For Nb4N5 (I4/m), I determine with PET-MAD-S 1.6 calculations in UPET the biaxial strain in the (100) plane at which the density comes to 7.263 g/cm³ within 0.020 g/cm³. The settings available to me were -4.5, -3, -1.5 and 0 %, and I have no results in between.

At -1.5 %, the first calculation yields 7.407 g/cm³.
At this point my result was too high. It is known that stretching a crystal usually lowers its density, so the next setting I chose was 0 %, and it yielded 7.262 g/cm³.
This matches the target of 7.263 g/cm³ within the tolerance, so I stopped the search after two runs.